## Search for a target elastic constant C12 among crystals with the rock-salt structure

We looked for an elastic constant C12 of 45.54 GPa, within 0.50 GPa, among 8 crystals with the rock-salt structure. One candidate at a time was calculated with rSCAN in GPAW. The following table reports, for each candidate, the mean nearest-neighbour distance obtained in earlier calculations.

| candidate | mean nearest-neighbour distance (Å) |
|---|---|
| PbSe | 3.087 |
| TlCl | 3.204 |
| RbI | 3.700 |
| BaS | 3.217 |
| BaO | 2.781 |
| BaSe | 3.330 |
| RbBr | 3.458 |
| PbTe | 3.266 |

The search is guided by a trend seen in earlier results for crystals with the rock-salt structure. In these, a larger mean nearest-neighbour distance is mostly accompanied by a lower elastic constant C12.

1. We started with BaS, which gave 16.82 GPa.
2. The last result fell short of the target. We therefore moved to a smaller mean nearest-neighbour distance and calculated BaO (2.781 Å), obtaining 45.21 GPa.

It is therefore the crystal that was looked for. The search required two runs.